We wish to determine the pressure for which TiSi3C4 (P3m1) has a volume per atom of 10.851 Å³, allowing a tolerance of 0.010 Å³. Each trial is a calculation with PBEsol, carried out in ABINIT 10.8.3. The admissible settings for a run are 0, 1.5, 3 and 4.5 GPa. No other values can be treated.

We begin at 0 GPa, which yields 10.923 Å³. As the value found so far is too high and pressure lowers the volume per atom, the search continues with 3 GPa. The result at this setting is 10.771 Å³.

From a linear estimate based on the last two runs, the target should be reached at about 1.4 GPa. The run at 1.5 GPa, the nearest possible setting, gives 10.846 Å³. The target of 10.851 Å³ is reached at 1.5 GPa, where the value is 10.846 Å³. The search took three runs in total.

All of the runs described so far are summarised below in the order of their execution.

```
pressure (GPa)  volume per atom (Å³)
0                             10.923
3                             10.771
1.5                           10.846
```